Finding the thickness of a film with (0001) faces that gives Li (hcp) a chosen work function

The question for Li (hcp) is at which thickness of a film with (0001) faces its work function reaches 2.825 eV, within 0.009 eV. We answer it with RPBE calculations in SIESTA. We cannot choose the setting freely, because runs are possible only at 5.1, 7.6, 10.2 and 12.7 Å.

A first calculation at 7.6 Å yields 2.774 eV. The result is too low, but from one point we cannot yet see the direction. A second run at 12.7 Å gives 2.651 eV. We moved away from the target, so we turn round and try 5.1 Å, on the other side, which gives 2.828 eV. This agrees with the target within the tolerance, which concludes the search.